Among 13 crystals with the cubic perovskite structure, a crystal with a maximum zone-centre phonon frequency without LO shift of 96.81 cm⁻¹ is sought, with a tolerance of 20.00 cm⁻¹. Each candidate is calculated in turn, using CHGNet 0.3.0 in the chgnet package.

The table below lists the volume per atom for each candidate. The values come from earlier calculations.

```
candidate  volume per atom (Å³)
KCdI3                      43.2
SrHfO3                     14.2
SnPbO3                     14.1
CaSnO3                     13.5
BaZrO3                     15.4
PbZrO3                     14.9
CsGeI3                     43.6
MgCrO3                     10.7
CsGeBr3                    35.1
MgSnO3                     13.1
CaHfO3                     13.8
CsGeCl3                    30.7
MgVO3                      11.0
```

For crystals with the cubic perovskite structure, earlier results link volume per atom and maximum zone-centre phonon frequency without LO shift. Those with a larger volume per atom mostly have a lower maximum zone-centre phonon frequency without LO shift. This relation guides the choice.

The first candidate is SrHfO3. Its maximum zone-centre phonon frequency without LO shift comes out as 551.18 cm⁻¹. Since the result lies above the target, a crystal with a larger volume per atom is taken next: CsGeBr3, at 35.1 Å³, which gives 68.48 cm⁻¹. A straight line through the last two results puts the target at a volume per atom of about 33.9 Å³. Of the crystals left, CsGeCl3 comes nearest (30.7 Å³) and gives 90.37 cm⁻¹. The result meets the target of 96.81 cm⁻¹ within the tolerance. This crystal is the one sought, and the search ends after three runs.